Strain along [100] under uniaxial stress required for a specified band gap in ScGaN2 (P-4m2)

Objective: find the strain along [100] under uniaxial stress at which the band gap of ScGaN2 (P-4m2) reaches 1.79 eV, within 0.01 eV. Method: PBEsol calculations in Quantum ESPRESSO 7.5. Runs are available only at the following settings: 0, +1.5, +3 and +4.5 %.

At 0 %, the first result is 1.92 eV. The extreme setting used first gave a value above the target, so the search continues on one side only, with +3 %. The result is 1.84 eV. A straight line through the last two runs reaches the target at about +4.9 %. The nearest available setting is +4.5 %, which gives 1.79 eV. This satisfies the tolerance, so no further runs are needed. Total: three runs.